The search is for a crystal among 12 crystals that contain platinum whose mean nearest-neighbour distance is 2.65 Å, within 0.01 Å. Candidates are calculated one at a time with WC in GPAW. The candidates and their known mean atomic masses are as follows.

```
candidate     structure  mean atomic mass (u)
InCuAgPt           Pmmm                   120
MnGaPt2         Heusler                   129
Al3PtRu2         P4/mmm                    80
Cu3Pt2            P-3m1                   116
K2PtSi2           P-3m1                    66
Zr2NiPt          P4/mmm                   109
PtRu             P4/nmm                   148
PdPt2             P-3m1                   166
TaPt          CsCl type                   188
TaPtSi     half-Heusler                   135
TiCu4Pt           F-43m                    83
AuPt             P4/mmm                   196
```

For crystals that contain platinum, previous results indicate that the mean nearest-neighbour distance is mostly larger where the mean atomic mass is higher. The search uses this to select candidates. TaPtSi is taken first, with a result of 2.58 Å. The result is too low. The next candidate therefore has a higher mean atomic mass: PdPt2, at 166 u, which gives 2.76 Å. By a linear estimate, a mean atomic mass of about 147 u should meet the target. Among the remaining crystals, PtRu lies nearest with 148 u. Its result is 2.65 Å. With this result the search is complete after three runs, and this crystal is the one sought.